# Tuning the band gap of ZnCu2SiS4 (Pmn2_1) by biaxial strain in the (001) plane

At which biaxial strain in the (001) plane does ZnCu2SiS4 (Pmn2_1) reach a band gap of 1.41 eV, within 0.01 eV? We answer this with PBEsol calculations in GPAW 26.7.0. The available settings are -3.6, -2.4, -1.2 and 0 %, and runs are limited to these.

The first run, at 0 %, gives 1.34 eV. Since the opening run used a limiting setting and its value was too low, only one side is left to try. Running -2.4 % next gives 1.47 eV. A straight line through the last two runs reaches the target at about -1.3 %. The nearest available setting is -1.2 %, which gives 1.41 eV. That is close enough to the target of 1.41 eV, and the search stops here.